Goal: a mean nearest-neighbour distance of 2.479 Å, within 0.040 Å, among 15 crystals of space group P4/mmm. Candidates are run singly with optB88-vdW in CP2K.

Each candidate's mean atomic mass is known in advance:

| candidate | mean atomic mass (u) |
|---|---|
| MgCdS2 | 50.21 |
| CaPbTe2 | 125.62 |
| KCuF2 | 35.16 |
| ZnPbTeS | 108.06 |
| CuAgF2 | 52.35 |
| Rb2IBr | 94.44 |
| TiAlPt2 | 116.25 |
| LaCd2Ru2B | 96.11 |
| AlAg | 67.43 |
| BaSrO2 | 64.24 |
| LiCuH2 | 18.13 |
| Sr2NbSnO6 | 48.29 |
| CsSnI2Cl | 108.17 |
| NbRh | 97.91 |
| CdPtTeSe | 128.52 |

Earlier results for crystals of space group P4/mmm show that those with a higher mean atomic mass mostly have a larger mean nearest-neighbour distance. This guides the choice of the next candidate. The first candidate is Rb2IBr, with a mean nearest-neighbour distance of 3.570 Å. KCuF2 follows, chosen for its lower mean atomic mass of 35.16 u. Result: 2.467 Å. That meets the target within the tolerance. This crystal is the one sought, and the search ends here.